## Search over biaxial strain in the (0001) plane for a wanted volume per atom of TaNb2N3 (P-6m2)

For TaNb2N3 (P-6m2), the biaxial strain in the (0001) plane was sought at which the volume per atom equals 10.61 Å³, within 0.02 Å³. The answer was obtained from PBEsol calculations in GPAW 26.7.0. Runs can only be carried out at the following settings: 0, +0.75, +1.5 and +2.25 %.

A first run was made at +0.75 % and gave 10.75 Å³.
So far the value is too high. The next setting, 0 %, was picked on the side indicated by the fact that stretching a crystal usually gives it more volume, and it gave 10.62 Å³.
This agrees with the target of 10.61 Å³ within the tolerance. In total, two runs were made.